A search was made for the biaxial strain in the (100) plane at which the mean nearest-neighbour distance of BaSrTi2O6 (P4/mmm) equals 2.1248 Å to within 0.0020 Å, using revPBE as implemented in SIESTA 5.4.2. Calculations are available only at -2.4, -1.2, 0, +1.2 and +2.4 %, so the search is confined to these settings.

Starting at 0 %, the calculation gives 2.1544 Å. It is known that stretching a crystal usually moves its atoms apart. As the result so far was too high, the search continued with -2.4 %, yielding 2.1250 Å. This is close enough to the target of 2.1248 Å, and the search ended after two runs.